We want to find the pressure at which BaSrCd4As4 (P-3m1) has a minimum direct gap of 0.762 eV, give or take 0.005 eV. To get there, we run r2SCAN in VASP. We can only run it at 0, 0.5, 1 and 2 GPa, so those are the settings to pick from.

The first run, at 0.5 GPa, gives 0.682 eV. The value is below the target, but one run doesn't tell us which way to move. At 1 GPa we get 0.710 eV. A linear estimate based on the last two runs says about 1.93 GPa. The nearest setting we have is 2 GPa, giving 0.760 eV. That's within the tolerance of the target, so we can stop here.

The table below lists every run described so far, in the order it was made.

```
pressure (GPa),minimum direct gap (eV)
0.5,0.682
1,0.710
2,0.760
```